### Search among crystals of space group P2_1/m that contain germanium for a target bulk modulus

This search goes through 9 crystals of space group P2_1/m that contain germanium to find a bulk modulus of 119.04 GPa within 1.00 GPa. The calculations use SevenNet-0 in SevenNet 0.13.0, one candidate at a time.

We list the formation energy of the candidates in the table below. The values are taken from earlier calculations.

| candidate | formation energy (eV/atom) |
|---|---|
| NiPdSiGe | -0.46 |
| Ni4Si3Ge | -0.45 |
| PdPtSiGe | -0.57 |
| Pd4Si3Ge | -0.53 |
| NiPd2IrGe2 | -0.43 |
| Pt2SiGe | -0.60 |
| Ni2SiGe | -0.40 |
| CoNiSiGe | -0.40 |
| Pd2SiGe | -0.51 |

Among crystals of space group P2_1/m that contain germanium, a higher formation energy mostly goes with a higher bulk modulus. This is known from earlier results. We use it to choose the next candidate.

The first calculation, for CoNiSiGe, gives 144.26 GPa. The result is above the target. A lower formation energy is chosen next: Pd4Si3Ge, with -0.53 eV/atom, which gives 129.36 GPa. The value lies above the target. The next choice is Pt2SiGe, with a lower formation energy of -0.60 eV/atom. It gives 119.34 GPa. This crystal meets the target within the tolerance. The search is complete.